Picking one of the crystals of space group Cm by its estimated Vickers hardness

I was looking for one among 10 crystals of space group Cm with an estimated Vickers hardness of 6.53 GPa, to within 0.10 GPa. Each candidate was calculated in turn in UPET using PET-OMat-S.

Earlier calculations had given the bulk modulus for every candidate, listed below.

```
candidate	bulk modulus (GPa)
Al5InP6	78.0
Ga3InAsN3	106.4
AlGa5As2P4	71.0
In6Sb5As	39.8
Ga8SbP7	68.5
Si8GeSnC2	89.2
AlGa5Sb4As2	48.5
Al2Ga2Sb3As	49.9
Al3Ga3AsN5	142.4
Ga4In2As3P3	61.3
```

Earlier results for crystals of space group Cm showed that those with a higher bulk modulus mostly had a higher estimated Vickers hardness, so I used that to guide the choice.

I started with In6Sb5As, which gave 2.76 GPa.

That was too low, so I took a crystal with a higher bulk modulus next: Si8GeSnC2, with a bulk modulus of 89.2 GPa. It gave 7.74 GPa.

The last two points, on a straight line, pointed to a bulk modulus of about 77.2 GPa. Among the remaining crystals, Al5InP6 with 78.0 GPa was closest. It gave 6.58 GPa.

Since that was close enough to 6.53 GPa, this crystal was the one sought.